## Searching crystals that contain sulfur for a wanted reflectance at 589 nm

Which of 8 crystals that contain sulfur has a reflectance at 589 nm of 15.75 %, within 0.70 %? The reflectance at 589 nm is calculated with r2SCAN in VASP 6.6.1, one candidate at a time.

Earlier calculations give the band gap of each candidate, listed in the table below.

```
candidate   structure  band gap (eV)
Mg2Zn3TeS4        R3m          0.695
Cd3HgS4         Pm-3m          0.000
Be8S7O           Imm2          3.210
Ga3InS6            P1          2.276
Ag4TeSe3S2         Cm          0.000
Ag4TeSeS4          Cm          0.000
Zn3Be2TeS4        R3m          1.893
CuInS2          P-4m2          0.350
```

The choice is guided by earlier results for crystals that contain sulfur, where a lower reflectance at 589 nm is mostly found together with a larger band gap.

First, Zn3Be2TeS4 is calculated, giving 19.00 %. That is too high, so the next candidate should have a larger band gap: Ga3InS6, with 2.276 eV. It gives 20.05 %. Moving to Ga3InS6 took the value away from the target. Since band gap does not tell the whole story, the search continues. Since the result is too high, we pick a crystal with a larger band gap, namely Be8S7O (3.210 eV), and get 15.50 %. The search among the candidates therefore ends with this crystal, whose result lies within the tolerance.